For ZnSe (zinc blende), which share of Se replaced by Te brings the transverse speed of sound to 2.14 km/s, within 0.01 km/s? We calculate it with PET-OMAD-S, using UPET. Any run has to use one of 0, 25, 50, 75 and 100 %. Settings in between are not available.

Starting from 75 %, we obtain 2.05 km/s. Too low, and with a single point the direction is unclear. A second run at 100 % gives 2.02 km/s.

That made it worse. Going the other way, to 50 %, gives 2.14 km/s. That is within the tolerance, so the search stops here.

Laid out in one table, in the order they were done, the runs look like this:

```
share replaced (%)  transverse speed of sound (km/s)
75                                              2.05
100                                             2.02
50                                              2.14
```